**Strain along [001] under uniaxial stress needed to reach a target mean nearest-neighbour distance in SiC (zinc blende)**

The task is to find the strain along [001] under uniaxial stress at which SiC (zinc blende) has a mean nearest-neighbour distance of 1.8869 Å, to within 0.0007 Å. The calculations use WC in GPAW. For this question, results exist at -2.4, -1.2, 0, +1.2 and +2.4 % only.

The first run, at 0 %, gives 1.8892 Å. The value so far is too high. Since stretching a crystal usually moves its atoms apart, the next setting to try is -1.2 %, which gives 1.8857 Å. For this case no setting is good enough. The target of 1.8869 Å lies between the results for -1.2 % and 0 %, neighbours in the list of settings, and both miss it by more than the tolerance. -1.2 % comes closest, at 1.8857 Å, and a straight line through the two results meets the target at about -0.8 %.